Finding the biaxial strain in the (001) plane that gives ZrO2 (P4_2/nmc) a chosen density

We look for the biaxial strain in the (001) plane at which the density of ZrO2 (P4_2/nmc) reaches 5.682 g/cm³ within 0.020 g/cm³, and answer this with PBE calculations in Quantum ESPRESSO. Calculations are possible at 0, +1.2, +2.4 and +3.6 % and at no intermediate or further settings.

At 0 %, the first run yields 5.907 g/cm³. So far the result is too high, and stretching a crystal usually lowers its density. The search therefore continues with +1.2 % and obtains 5.795 g/cm³. Drawing a straight line through the last two results, we expect the target at about +2.4 %. The nearest setting, +2.4 %, yields 5.683 g/cm³. This is close enough to the target of 5.682 g/cm³, which ends the search after three runs.